### How the lattice parameter c of SrNi2Ge2 (I4/mmm) depends on pressure: status of the search

This part concerns SrNi2Ge2 (I4/mmm). Using PBE calculations in Quantum ESPRESSO, I search for the pressure at which its lattice parameter c is 10.15 Å, give or take 0.02 Å. Runs are possible only at 0, 3, 6 and 9 GPa, so the answer has to come from these settings.

I started at 6 GPa, which gives 10.03 Å. The value so far was too low. Since pressure usually shortens the lattice parameters, I moved to 0 GPa, on the side this points to, and obtained 10.33 Å. On a linear estimate through the last two runs, the target lies at about 3.6 GPa. I used 3 GPa, the nearest available, and obtained 10.16 Å. This result lies within the tolerance, and I ended the search at this point.